Among 10 crystals that contain nitrogen, we want one whose shear modulus is 43 GPa, within 5 GPa. The shear modulus is calculated for each candidate in turn, with r2SCAN in the unnamed plane-wave code. Here is the volume per atom of each candidate, taken from earlier calculations:

```
candidate  structure  volume per atom (Å³)
AlIn3N4           Pm                14.155
Y2Sc3AlN6         C2                12.121
Ti2NbCN2      I4/mmm                10.139
Mn2N           P-31m                 9.954
ZrHf2NbN4      I-4m2                11.506
TaMo2N3          R32                10.322
AlGaIn4N6       P3m1                13.999
La3AlN         Pm-3m                26.510
Zr2HfN3       I4/mmm                11.913
Al2PN           P3m1                14.983
```

Among crystals that contain nitrogen, those with a larger volume per atom mostly have a lower shear modulus, judging by earlier results. That shapes which candidate we try.

Our first run is on Mn2N, which gives 119 GPa. The result is above target, so a larger volume per atom is called for. Al2PN has 14.983 Å³ and comes out at 68 GPa. Too high. Next is La3AlN, whose volume per atom is larger at 26.510 Å³, and it gives 45 GPa. This is the crystal we were looking for, so the search stops after three runs.